Biaxial strain in the (100) plane needed to reach a target mean nearest-neighbour distance in Na6BiSbO8 (P2)

For Na6BiSbO8 (P2), the question is which biaxial strain in the (100) plane gives a mean nearest-neighbour distance of 2.1139 Å, within 0.0010 Å. Calculations with PBEsol, run in VASP 6.6.1, are used to answer it. The data set covers the settings -4.5, -3, -1.5 and 0 % and no others.

The first run, at 0 %, gives 2.1434 Å. The value so far is too high. Since stretching a crystal usually moves its atoms apart, the next setting to try is -3 %, which gives 2.1241 Å.

The last two results, joined by a straight line, reach the target at about -4.6 %. Taking the nearest available setting, -4.5 %, gives 2.1146 Å. This meets the target within the tolerance, and the search stops after three runs.

Each run mentioned above appears in the table below, listed in the order of execution.

```
strain (%)  mean nearest-neighbour distance (Å)
0                                        2.1434
-3                                       2.1241
-4.5                                     2.1146
```